## Finding the right biaxial strain in the (010) plane for the band gap of NbVO5 (Cm)

In this part we want to find the biaxial strain in the (010) plane at which the band gap of NbVO5 (Cm) reaches 1.88 eV, within 0.01 eV. To answer this we ran calculations with PBEsol in GPAW. Our choice was restricted to the settings we could actually run, which were -1.2, 0, +1.2 and +2.4 %.

The first run, at 0 %, gives 1.69 eV. The value is below the target, but from a single run we do not know in which direction to move. A second run at +2.4 % gives 1.88 eV. That is within the tolerance, so the search stops here.